Which of 16 crystals of space group Cm that contain sulfur has a minimum direct gap of 2.46 eV, within 0.09 eV? The minimum direct gap is calculated with HSE06@PBE in GPAW, one candidate at a time. All calculations use structures previously relaxed with PBEsol.

The table lists the known mean atomic mass of each candidate.

| candidate | mean atomic mass (u) |
|---|---|
| Zn2CdHgS4 | 71.50 |
| Cd3TeSeS | 95.98 |
| In2Sb2Te3S3 | 95.21 |
| Ge5Te3S2 | 81.01 |
| Ge3Sn2Te3S2 | 90.22 |
| Zn5CdSe3S3 | 64.37 |
| Mg3Cd3SeS5 | 54.12 |
| Bi2Sb2Te5S | 133.15 |
| Hf2Sn2SeS7 | 74.82 |
| Zn4Se3S | 66.31 |
| Zn4HgSe2S3 | 71.62 |
| Ge5Te4S | 90.56 |
| Pb4TeSe2S | 143.30 |
| Bi3SbTe3S3 | 122.77 |
| Zn4S3O | 46.71 |
| SnSeS | 76.58 |

Earlier results for crystals of space group Cm that contain sulfur show that a higher mean atomic mass mostly goes with a smaller minimum direct gap. This guides the choice.

The first candidate is Zn2CdHgS4, with a minimum direct gap of 1.88 eV. This is too low, so the next candidate has a lower mean atomic mass: Mg3Cd3SeS5, at 54.12 u. It gives 2.86 eV. A straight line through the last two results puts the target at a mean atomic mass of about 61.21 u. Of the remaining candidates, Zn5CdSe3S3 comes nearest, at 64.37 u, and gives 2.51 eV. This crystal is the one sought, and the search ends.